Searching crystals that contain titanium for a target formation energy

Among 12 crystals that contain titanium, the question is which has a formation energy of -0.38 eV/atom, within 0.07 eV/atom. To answer it, candidates are calculated in turn with PBE in VASP. The following table collects the mean nearest-neighbour distance of the candidates from earlier calculations.

| candidate | structure | mean nearest-neighbour distance (Å) |
|---|---|---|
| Ti2Ni2Si3Ge | Pm | 2.417 |
| TiCu | CsCl type | 2.667 |
| Na2TiPbO4 | I-4m2 | 2.148 |
| TiNb3Ru8 | P-4m2 | 2.688 |
| PbTiO3 | Imma | 2.125 |
| Ti6GaPb | Pm-3 | 2.623 |
| TiIrO4 | Cmmm | 1.991 |
| HfTiC2 | Cmmm | 2.186 |
| ZrTiMoN3 | P3m1 | 2.174 |
| MgTiB4 | Immm | 1.976 |
| Hf2TiTaN4 | Cmmm | 2.215 |
| TiV2CN2 | P-6m2 | 2.104 |

To choose among the candidates, we use what earlier results for crystals that contain titanium show: a larger mean nearest-neighbour distance mostly comes with a higher formation energy. The search starts with TiV2CN2, which gives -0.90 eV/atom. The value is too low. A larger mean nearest-neighbour distance should help, so Hf2TiTaN4 (2.215 Å) is next. Its result is -1.52 eV/atom. The rule of thumb fails for Hf2TiTaN4, whose result lies further from the target. Something besides the mean nearest-neighbour distance plays a part, and the search continues. Since the result lies below the target, we turn to a crystal with a larger mean nearest-neighbour distance. This is Ti6GaPb, at 2.623 Å, and it gives -0.17 eV/atom. Because this is too high, we try Ti2Ni2Si3Ge, which has a smaller mean nearest-neighbour distance (2.417 Å), and obtain -0.42 eV/atom. This crystal is the one that was looked for, so the search ends here.